The problem is to find which of 15 crystals that contain sulfur has a density of 3.033 g/cm³, within 0.200 g/cm³. The density is calculated with r2SCAN in the unnamed code, for one candidate at a time. The mean atomic mass of each candidate is already known and is listed below.

| candidate | mean atomic mass (u) |
|---|---|
| NaCr2S4 (P2/m) | 36 |
| MgZn5S6 (Pmm2) | 45 |
| Ba2HfTiS6 (Fm-3m) | 69 |
| Li2S (antifluorite) | 15 |
| AlAgSeS (I2_12_12_1) | 61 |
| Zn2Cd2TeS3 (P3m1) | 72 |
| NbS (WC type) | 62 |
| La3Sb2S (P-3m1) | 115 |
| MgGeS3 (R-3) | 39 |
| Cd4SO3 (Pm-3m) | 66 |
| W2S3O3 (C2/m) | 64 |
| Pb7Se2S5 (C2/m) | 126 |
| Ge3TeS2 (P-3m1) | 68 |
| Ga2S3 (Imm2) | 47 |
| AlGa3Cd4As4S4 (R3m) | 70 |

The choice is guided by a tendency seen in earlier results for crystals that contain sulfur: a higher mean atomic mass mostly goes with a higher density. Starting with W2S3O3, we obtain 5.026 g/cm³. Since the value is too high, the next candidate should have a lower mean atomic mass. We choose NaCr2S4 (36 u), which gives 3.054 g/cm³. This meets the requirement, and the search is complete after two runs.